Tuning the volume per atom of CaC2 (I4/mmm) by strain along [110] under uniaxial stress

The volume per atom of CaC2 (I4/mmm) should come to 16.19 Å³, within 0.01 Å³. I search over the strain along [110] under uniaxial stress, with r2SCAN in VASP. The available settings are 0, +0.5, +1 and +1.5 %, and nothing in between.

At 0 % the result is 16.01 Å³. So far the result is too low. I know that stretching a crystal usually gives it more volume. That points to +0.5 %, and there I got 16.07 Å³. Drawing a straight line through the last two results, I expect the target at about +1.50 %. At +1.5 %, the nearest setting, the result is 16.19 Å³. That is within the tolerance, so I stop here.